Which of the crystals that contain tellurium has the wanted effective hole mass

We look for an effective hole mass of 0.16 mₑ, within 0.04 mₑ, among 14 crystals that contain tellurium. Each candidate gets its own r2SCAN calculation in the unnamed plane-wave code. Earlier calculations give the minimum direct gap for each candidate. The values are listed below.

| candidate | structure | minimum direct gap (eV) |
|---|---|---|
| Mg2BeCd2Te5 | R3m | 1.962 |
| Ca3SiTe | P-6m2 | 0.673 |
| MgGaInTe4 | I-4 | 1.808 |
| Zn5Te3S2 | R3m | 0.789 |
| Mg6TeSeS4 | P3m1 | 1.866 |
| CdPb3Te2Se2 | R3m | 1.001 |
| Zn6TeS5 | C2 | 2.180 |
| Mg2CdHgTe4 | P3m1 | 0.957 |
| YBiTeO2 | I4mm | 1.808 |
| MgCd3Te2Se2 | P3m1 | 0.990 |
| BaLiLuTeO6 | F-43m | 3.904 |
| Ga2GeTe | I-42d | 0.690 |
| LiYTe2 | R3m | 2.349 |
| Zn2PbTe2Se | Cm | 1.218 |

For crystals that contain tellurium, minimum direct gap and effective hole mass mostly rise together in earlier results. A larger minimum direct gap thus points to a larger effective hole mass. This rule is limited to crystals that contain tellurium.

1. YBiTeO2 is calculated first and gives 0.42 mₑ.
2. This is too high. The next candidate should have a smaller minimum direct gap. CdPb3Te2Se2, at 1.001 eV, gives 0.30 mₑ.
3. Since the result is too high, the next choice is Ca3SiTe, with a smaller minimum direct gap of 0.673 eV. The calculation gives 0.16 mₑ.

This crystal meets the target. No further candidates are needed.